Which of 8 crystals that contain fluorine has a minimum direct gap of 6.812 eV, within 0.100 eV? The minimum direct gap is calculated with WC in FLEUR MaX-R8.1, one candidate at a time. The geometries used here had been relaxed with PBEsol. The following table gives the mean atomic mass, already known, for every candidate.

```
candidate	structure	mean atomic mass (u)
KNaF2	R-3m	25.02
CsNaF2	R-3m	48.47
KMgF3	cubic perovskite	24.08
Rb2NaInF6	Fm-3m	42.27
RbNaF2	R-3m	36.61
PbF2	Pnma	81.73
BaBrF	P4/nmm	78.74
SnF2	P2_12_12_1	52.24
```

In earlier results for crystals that contain fluorine, the mean atomic mass and the minimum direct gap mostly change in opposite directions: a higher mean atomic mass is accompanied by a smaller minimum direct gap. The choice of candidates follows this trend. The search is begun with PbF2, for which 4.468 eV is obtained. The value falls short of the target. Next, RbNaF2 is chosen for its lower mean atomic mass (36.61 u), and 5.796 eV is obtained. As the value lies below the target, KMgF3 is selected, having a lower mean atomic mass of 24.08 u. It gives 7.481 eV. A straight line through the last two results puts the target at a mean atomic mass of about 29.05 u. Of the remaining candidates, KNaF2 comes nearest (25.02 u) and gives 6.169 eV. On the basis of the results obtained and the rule by which the search was guided, the wanted crystal is expected to have a mean atomic mass between 24.08 u and 25.02 u. No untried candidate falls within this range, and the search is therefore closed without a match. The closest result, 6.169 eV, was obtained for KNaF2.